This search addresses the strain along [1-100] under uniaxial stress at which In8As7P (R3) attains a volume per atom of 25.63 Å³ (tolerance 0.02 Å³), using UPET at the PET-OMat-S+D3(BJ) level. Only the settings -1.5, -0.75, 0, +0.75 and +1.5 % were accessible to the calculations.

The first run, at 0 %, gives 25.47 Å³. +0.75 % was tried next, because the value so far was too low and stretching a crystal usually gives it more volume. It gave 25.54 Å³.

A linear estimate from the last two runs places the target near +1.71 %, so the closest available setting, +1.5 %, is used next and yields 25.62 Å³. The target of 25.63 Å³ is thus met within the tolerance, and no further runs were required.